Using VASP at the PBEsol level, we search for the biaxial strain in the (001) plane that brings the magnetocrystalline anisotropy energy of FeNiPd2 (P4/mmm) to -0.0638 meV/atom within 0.0020 meV/atom. Runs are available at -1, 0, +1 and +2 % and at no intermediate values.

We start at -1 % and obtain -0.0209 meV/atom.

An initial calculation at the limit of the range gave a value above the target. Only settings in one direction are therefore left, and 0 % follows with -0.0386 meV/atom.

Linear estimation from the last two points suggests about +1.4 %, so +1 % is run next, yielding -0.0511 meV/atom.

From a straight line through the two latest results, the target lies near +2.0 %. We use +2 %, the closest setting, and obtain -0.0635 meV/atom.

This lies within the tolerance of the target, so the search ends after four runs.